Calculations with SevenNet-0+D3(BJ) in SevenNet 0.13.0, done for one candidate at a time, are used to find which of 11 crystals that contain aluminium has a bulk modulus of 53.3 GPa, within 6.0 GPa.

Known values of formation energy, from earlier calculations, are collected in the table below for all candidates.

| candidate | formation energy (eV/atom) |
|---|---|
| AlIn6As6P (Cm) | -0.2078 |
| AlGaIn2Sb4 (R3m) | -0.0516 |
| YAlO3 (Imma) | -3.4374 |
| Al2SbAs (Pmm2) | -0.2532 |
| Sc3AlIn2N6 (C2/m) | -1.1966 |
| AlGaSbN3 (Cc) | -0.4781 |
| Al6Sb3AsP2 (P31m) | -0.2637 |
| ScAlIn2O6 (C2/m) | -2.4304 |
| Sc5AlN6 (C2/m) | -1.9694 |
| LaYAlGaO6 (R3) | -3.1126 |
| Al2Ga3InN6 (P31m) | -0.8242 |

Among crystals that contain aluminium, a higher formation energy has mostly gone with a lower bulk modulus in earlier results, and the search uses this as a guide.

The search begins with Al6Sb3AsP2, which gives 66.6 GPa. The next candidate, AlGaIn2Sb4, has a higher formation energy (-0.0516 eV/atom), as the last result was too high. It gives 44.7 GPa. A straight line through the last two results puts the target at a formation energy of about -0.1349 eV/atom. Of the candidates left, AlIn6As6P comes nearest (-0.2078 eV/atom), and it gives 53.2 GPa. With this crystal found, the search is complete after three runs.